Task: find which of 11 crystals that contain tin has a formation energy of 0.423 eV/atom within 0.100 eV/atom, calculating the formation energy with r2SCAN in the unnamed code for one candidate at a time. The table lists the volume per atom of every candidate, as known from earlier calculations.

| candidate | structure | volume per atom (Å³) |
|---|---|---|
| Sr2TiSnO6 | I4/m | 12.6 |
| NiCuAgSn | P2_1/m | 15.1 |
| CuSn2 | fluorite | 22.1 |
| Sn7C | P-43m | 29.7 |
| SiSnP2 | I-42d | 21.7 |
| SiSn3 | I-42d | 24.7 |
| Nb8Sn | I4/mmm | 18.5 |
| Au2Sn | I4/mmm | 20.1 |
| Hf3SnO8 | Cmmm | 10.8 |
| Zr4TiSn3O16 | Pmm2 | 12.3 |
| Li2SnF6 | P321 | 11.3 |

Earlier results for crystals that contain tin show that those with a larger volume per atom mostly have a higher formation energy. This guides the choice.

For Sr2TiSnO6, tried first, the formation energy comes out at -2.964 eV/atom. Too low. Next is SiSn3, whose volume per atom is larger (24.7 Å³). Result: 0.285 eV/atom. The result is too low. Sn7C, with the larger volume per atom of 29.7 Å³, follows and gives 0.409 eV/atom. This crystal is therefore the answer, found after three runs.